The pressure at which Sc2CdSnO6 (P-6m2) reaches a target lattice parameter c

The question here is which pressure sets the lattice parameter c of Sc2CdSnO6 (P-6m2) to 11.88 Å, within 0.02 Å, and we answer it with r2SCAN calculations in the unnamed code. Calculations are possible at 0, 3, 6 and 9 GPa and at no intermediate or further settings.

Our first run uses 0 GPa and returns 12.23 Å.

The value so far is too high. Since pressure usually shortens the lattice parameters, the next run moves to 6 GPa, which gives 11.88 Å.

The result meets the target within the tolerance, and the search stops after two runs.